I am looking for a crystal among 16 crystals that contain arsenic whose bulk modulus is 27.8 GPa, give or take 2.0 GPa. Each candidate is calculated separately with PET-OMat-S+D3(BJ) in UPET.

The table below lists the mean nearest-neighbour distance of each candidate from earlier calculations.

```
candidate      structure  mean nearest-neighbour distance (Å)
Bi4AsTe4Br          C2/m                                 3.04
In3AsP2             Imm2                                 2.57
Cd2AsI              P3m1                                 2.69
GaIn3Sb3As          Aem2                                 2.65
In4BSb3As2            Cm                                 2.49
GaIn2SbAs2            Cm                                 2.57
Mg2AsBr              R3m                                 2.56
Al3Ga3Sb3As2P       P31c                                 2.47
Al5Ga3Sb2As6          Cm                                 2.48
Al2AsP              P3m1                                 2.39
AlGa7As6P2            R3                                 2.40
AlGaIn2As4         P-4m2                                 2.52
Al4AsP3              R3m                                 2.37
Al7InSb4As2P2         Cm                                 2.48
Ga5Sb2AsP2            P1                                 2.43
ZrTiCo2As2         P-4m2                                 2.44
```

Earlier results for crystals that contain arsenic show that those with a larger mean nearest-neighbour distance mostly have a lower bulk modulus. This relation guides the choice among the candidates.

First run: Al4AsP3, giving 83.9 GPa.

The value lies above the target, which points to a larger mean nearest-neighbour distance. The next candidate is Cd2AsI, with 2.69 Å, and it yields 27.5 GPa.

The answer is Cd2AsI, at 27.5 GPa, found in two runs.